The aim is to find which of 15 crystals of space group P4mm that contain platinum has a formation energy of -0.1711 eV/atom, within 0.0200 eV/atom. The formation energy is calculated for one candidate at a time with PBEsol in Quantum ESPRESSO.

The volume per atom of each candidate, known from earlier calculations, is listed in the following table.

```
candidate   volume per atom (Å³)
Co2NiPt                     11.7
MnNi3Pt4                    13.1
FeCo3Ni3Pt                  11.2
Mn2Ni3Pt3                   12.7
AlPt2Ir2As                  15.4
AlCoNiPt                    12.1
Ni3PdPt4                    13.3
Pt2SiGe                     15.0
FeNi3Pt4                    13.0
LaYPt4Pb4                   23.7
Co2Ni3Pt3                   12.3
MnNi9PdPt                   11.4
CuPtIrRu                    13.5
ZnCo3PdPt3                  13.1
Ti2CuPt                     14.6
```

The choice was guided by a trend found in earlier results for crystals of space group P4mm that contain platinum: where the volume per atom is larger, the formation energy is mostly lower.

Starting with MnNi3Pt4, the calculated value is -0.1193 eV/atom. This result is too high, so a crystal with a larger volume per atom is taken next: CuPtIrRu, with 13.5 Å³. It gives -0.0366 eV/atom. CuPtIrRu does not follow the rule of thumb, as its result lies further from the target. Factors other than the volume per atom thus contribute. The search proceeds. To lower the result, a candidate with a larger volume per atom is selected: AlPt2Ir2As (15.4 Å³), giving -0.1899 eV/atom. As the result lies within the tolerance, the search ended with this crystal.